**Tuning the band gap of ZrTi3O8 (Immm) by biaxial strain in the (001) plane**

The aim is to find the biaxial strain in the (001) plane at which ZrTi3O8 (Immm) has a band gap of 1.935 eV to within 0.010 eV. Each run is a PBEsol calculation in VASP. The accessible settings are limited to -1, 0, +1 and +2 %.

The search begins at 0 %, with a result of 1.967 eV. With the value too high and only one point so far, the next calculation is placed at -1 %, which yields 2.017 eV.

The last two runs, joined by a straight line, point to about +0.6 %. At +1 %, the nearest setting available, the result is 1.916 eV. The search ends without a match. The results at 0 % and +1 %, which are neighbours among the available settings, bracket 1.935 eV, yet both fall outside the tolerance. +1 % comes closest, at 1.916 eV. Linear interpolation puts the target near +0.6 %.

The table gives every run in the order of execution.

| strain (%) | band gap (eV) |
|---|---|
| 0 | 1.967 |
| -1 | 2.017 |
| 1 | 1.916 |